At which biaxial strain in the (001) plane does KTaO3 (cubic perovskite) attain a volume per atom of 12.96 Å³, within 0.03 Å³? The question was addressed by a series of PBEsol calculations in VASP. Runs can be carried out at -0.75, 0, +0.75 and +1.5 % and at no other settings.

The search was started at 0 %, where a value of 12.71 Å³ was obtained. Because stretching a crystal usually gives it more volume, a result that is too low indicates on which side the next setting lies. +1.5 % was therefore run, giving 13.03 Å³. Since the target is bracketed by the runs at 0 % and +1.5 %, the next run was placed at +0.75 %, giving 12.86 Å³. Neither +0.75 % nor +1.5 % gives a result within the tolerance of the target, although 12.96 Å³ lies between the two. No further settings are available between them. The best result is 13.03 Å³, obtained with +1.5 %, and the target corresponds to about +1.19 % on a straight line between the two results.